Among 13 crystals that contain nitrogen, a crystal is sought with a mean nearest-neighbour distance of 1.712 Å, within a tolerance of 0.010 Å. The mean nearest-neighbour distance of each candidate is calculated in turn with SevenNet-0, using SevenNet. The table below gives the mean atomic mass of every candidate, which is known in advance.

\begin{tabular}{lrr}
\hline
candidate & structure & mean atomic mass (u) \\
\hline
YScAl2N4 & C2 & 30.48 \\
Al3In2P4N & R3m & 44.85 \\
Li2PNO2 & Cmc2\_1 & 15.14 \\
ZrNbMo2N4 & P4/mmm & 54.01 \\
GaAl3N4 & P-43m & 25.84 \\
AlInSbN & R3m & 69.39 \\
CrMoCN & R3m & 43.49 \\
Hf5NbN6 & C2/m & 89.12 \\
Hf4CN & Cmmm & 123.33 \\
TaZn2N3 & C2/m & 58.96 \\
ZrTiN2 & Pmmn & 41.78 \\
Hf2TiN3 & I4/mmm & 74.48 \\
Zr2Ti2CrN5 & Immm & 40.02 \\
\hline
\end{tabular}

The choice is guided by a trend in earlier results for crystals that contain nitrogen: those with a higher mean atomic mass mostly show a larger mean nearest-neighbour distance.

CrMoCN is calculated first and gives 2.061 Å. The result lies above the target. A candidate with a lower mean atomic mass is therefore selected, namely GaAl3N4, at 25.84 u, and its calculation yields 1.914 Å. Being too high, this value points to a crystal with a lower mean atomic mass. Li2PNO2, with 15.14 u, is calculated next and gives 1.717 Å. Accordingly, this is the crystal that was looked for, and no further candidates need be examined.